**Screening crystals that contain nitrogen by minimum direct gap**

Goal of this workflow: among 11 crystals that contain nitrogen, find one whose minimum direct gap is within 0.10 eV of 0.56 eV. The candidates are calculated one at a time in VASP at the PBEsol level. The table below lists the mean nearest-neighbour distance of each candidate, taken from earlier calculations.

| candidate | structure | mean nearest-neighbour distance (Å) |
|---|---|---|
| LaTaN2O | Fmmm | 2.137 |
| MgHfAl4N6 | Cm | 1.911 |
| Sc4AlGa3N8 | P3m1 | 1.989 |
| La2In2N3F3 | Pm | 2.211 |
| YScInN3 | I4mm | 2.257 |
| SrTaNO2 | I4/mcm | 2.138 |
| Y2Si3N4O3 | P-42_1m | 1.796 |
| Sc3Ga2InN6 | C2 | 2.171 |
| Al6GaInN8 | C2/m | 2.012 |
| YAlN2 | Pmmn | 2.121 |
| ZrSi2N4 | R3m | 1.860 |

The search draws on a trend seen in earlier results for crystals that contain nitrogen: a larger mean nearest-neighbour distance mostly comes with a smaller minimum direct gap. To begin, we calculate Sc4AlGa3N8 and obtain 2.34 eV. Too high, so we pick a candidate with a larger mean nearest-neighbour distance. La2In2N3F3 has 2.211 Å and gives 1.41 eV. The result is above the target. Next is YScInN3, whose mean nearest-neighbour distance is larger at 2.257 Å, and it comes out at 0.57 eV. Since the value is within the tolerance, this is the crystal the search was meant to find.